The question is which of 10 crystals that contain tellurium has a transverse speed of sound of 2.05 km/s, within 0.03 km/s. The transverse speed of sound is calculated for one candidate at a time, with PBEsol in VASP. Before the search, the mean atomic mass is known for all candidates. Here are the values.

| candidate | mean atomic mass (u) |
|---|---|
| B2Te5 (I4/m) | 94 |
| CdTe (P6_222) | 120 |
| SnPb4Te3S2 (R-3m) | 139 |
| Mg3CdTe4 (Pm) | 87 |
| Mg3Zn3TeSe5 (P31m) | 66 |
| ZnBeTe2 (Pmc2_1) | 82 |
| TiRuTe (half-Heusler) | 92 |
| Mg3Cd3Te5Se (P3m1) | 94 |
| Sr4Te3O (Pm-3m) | 94 |
| BeCd5Te4Se2 (P3m1) | 103 |

For crystals that contain tellurium, earlier results link mean atomic mass and transverse speed of sound. When the mean atomic mass is higher, the transverse speed of sound is mostly lower. This guides the search.

The first candidate is SnPb4Te3S2. Its transverse speed of sound comes out at 1.92 km/s.

This is below the target. A lower mean atomic mass should help. CdTe has a mean atomic mass of 120 u, and its result is 1.62 km/s.

With CdTe, the value moved the wrong way. The rule of thumb does not hold here. The mean atomic mass alone does not decide the result. We continue. Since the result is too low, the next candidate has a lower mean atomic mass. It is Mg3Cd3Te5Se, whose mean atomic mass is 94 u. The calculation gives 1.61 km/s.

The result for Mg3Cd3Te5Se is further from the target than before. This runs against the rule of thumb. Other factors besides the mean atomic mass play a part. The search continues. Since the result is too low, the next candidate has a lower mean atomic mass. It is Mg3Zn3TeSe5, whose mean atomic mass is 66 u. The calculation gives 2.04 km/s.

The result lies within the tolerance. So this is the crystal sought.